## Screening crystals of two elements by maximum zone-centre phonon frequency without LO shift

Calculations in UPET with PET-OMAD-S give the maximum zone-centre phonon frequency without LO shift of one candidate at a time. The search covers 12 crystals of two elements. The target is 748.25 cm⁻¹, within 10.00 cm⁻¹.

The table lists the known mean atomic mass of each candidate:

```
candidate    structure  mean atomic mass (u)
W2Ge3           I4/mmm                 117.1
TaN          rock salt                  97.5
Al5Tl2            C2/m                  77.7
Ta3Nb             Cmmm                 158.9
NiRh3            P-6m2                  91.9
MgB2            P6/mmm                  15.3
GaIr         CsCl type                 131.0
LiAu         CsCl type                 102.0
TiB          rock salt                  29.3
VSi               Cmmm                  39.5
NiCu              R-3m                  61.1
GePb       zinc blende                 139.9
```

We can use a trend here. Earlier results for crystals of two elements show that the maximum zone-centre phonon frequency without LO shift is mostly lower where the mean atomic mass is higher. This points to the next candidate.

The first candidate is TaN. Its maximum zone-centre phonon frequency without LO shift comes out at 466.35 cm⁻¹. That is too low. So a crystal with a lower mean atomic mass comes next: MgB2, whose mean atomic mass is 15.3 u. It gives 742.64 cm⁻¹. Close enough. This is the crystal with a result near 748.25 cm⁻¹, and no more candidates are needed.